This part asks at which biaxial strain in the (110) plane the density of Si (diamond) comes to 2.206 g/cm³, with a tolerance of 0.006 g/cm³. To answer this, calculations were run with CHGNet 0.3.0 in the chgnet package. No settings other than 0, +1.2, +2.4 and +3.6 % can be used in the calculations.

At 0 %, the first calculation gives 2.291 g/cm³.

At this stage the value is too high. Since stretching a crystal usually lowers its density, the search moved to +2.4 %, and the calculation there gave 2.222 g/cm³.

The change went the right way without reaching the target. Going further, to +3.6 %, gives 2.194 g/cm³.

No setting gives a result within the tolerance. The settings +2.4 % and +3.6 % are next to each other, and the target of 2.206 g/cm³ falls between their results. Of the two, +3.6 % comes closest with 2.194 g/cm³, and a linear interpolation places the target at roughly +3.1 %.